We sought, among 12 sheets that contain germanium, a crystal with a band gap of 0.92 eV, within 0.08 eV. The band gap was calculated for one candidate at a time with PBE in Quantum ESPRESSO. The table below gives the mean nearest-neighbour distance of each candidate, taken from earlier calculations.

| candidate | mean nearest-neighbour distance (Å) |
|---|---|
| GeBiSbSe4 | 2.73 |
| GeSb2Te3Se | 2.95 |
| Sc2GeTe3Se | 2.82 |
| VRhGe2Te6 | 2.62 |
| BaGeO2 | 2.05 |
| Ge3SnS4 | 2.44 |
| Ge3SnBr2N2 | 2.20 |
| Ga2GeTe4 | 2.80 |
| Ge3SeS5 | 2.44 |
| GePbO2 | 2.00 |
| GePbTeC | 2.29 |
| Ge2TeSe | 2.62 |

Among sheets that contain germanium, a larger mean nearest-neighbour distance has in earlier results mostly gone with a smaller band gap. The selection of candidates was guided accordingly. The first candidate is Ge3SeS5, for which the band gap comes out at 0.57 eV. This is too low, so a crystal with a smaller mean nearest-neighbour distance was chosen next: GePbTeC, with a mean nearest-neighbour distance of 2.29 Å. It gives 0.00 eV. The result for GePbTeC moved away from the target, contrary to the rule of thumb, so the mean nearest-neighbour distance is evidently not the only factor. Being below the target, this result points to a smaller mean nearest-neighbour distance. GePbO2, with 2.00 Å, was therefore calculated next and gives 2.40 eV. A linear estimate from the two most recent results places the target near a mean nearest-neighbour distance of 2.18 Å. The nearest remaining candidate is Ge3SnBr2N2, with 2.20 Å, which yields 0.86 eV. The search thus ends with this crystal, whose value agrees with the target of 0.92 eV within the tolerance.